### Target Debye temperature among crystals that contain cadmium

This section searches 11 crystals that contain cadmium for a Debye temperature of 271.2 K ± 4.0 K. Calculations use Stillinger-Weber in LAMMPS, one candidate at a time. Each candidate is listed with its known mean atomic mass.

\begin{tabular}{lrr}
\hline
candidate & structure & mean atomic mass (u) \\
\hline
Cd8Te4Se3S & P3m1 & 104.9 \\
Cd2HgTeSeS & C2 & 110.7 \\
ZnCdHgTe3 & Cc & 126.9 \\
Cd4HgS5 & I-4m2 & 81.1 \\
CdS & wurtzite & 72.2 \\
ZnCd2Se3 & Imm2 & 87.9 \\
ZnCd5SeS5 & P2 & 72.2 \\
Zn5CdTeSe3S2 & Cm & 72.3 \\
Cd6Te3SeS2 & P31m & 100.0 \\
Zn2Cd4Se5S & P3m1 & 83.9 \\
Cd5Se4S & Imm2 & 91.0 \\
\hline
\end{tabular}

The choice of the next candidate follows a trend seen in earlier results for crystals that contain cadmium: a higher mean atomic mass mostly comes with a lower Debye temperature.

ZnCdHgTe3 is calculated first. Result: 172.9 K.

The value is too low. Cd5Se4S, whose mean atomic mass is lower at 91.0 u, is calculated next and gives 267.8 K.

This crystal is the one that was looked for.